## A search among crystals that contain bromine for a given band gap

Target: a band gap of 0.754 eV, within 0.100 eV. Candidates: 10 crystals that contain bromine. Method: PBE+D3 in CP2K, one candidate per run. The crystal structures were relaxed with PBEsol beforehand. The table lists the mean atomic mass of each candidate, which is already known.

| candidate | structure | mean atomic mass (u) |
|---|---|---|
| Cs2Pb2Br3Cl3 | P-4m2 | 102.63 |
| CsKPb2Br6 | P4/mmm | 106.58 |
| CsLiPb2Br6 | P4/mmm | 103.37 |
| CsAgPb2Br6 | P4/mmm | 113.46 |
| CsBrF6 | R-3 | 40.85 |
| Na2ZnBr4 | Pnma | 61.57 |
| Na2BrCl | P4/mmm | 40.33 |
| CsNaPb2Br6 | P4/mmm | 104.97 |
| BaSrLi2Br6 | P4/mmm | 71.83 |
| CsPbBr3 | Pnma | 115.96 |

In earlier results for crystals that contain bromine, a smaller band gap mostly comes with a higher mean atomic mass. Candidates are chosen with this in mind.

The first candidate is CsBrF6. Its band gap comes out at 4.052 eV. This is too high, so a crystal with a higher mean atomic mass is next: CsAgPb2Br6, with 113.46 u. It gives 0.741 eV. This crystal is the one sought, and the search stops.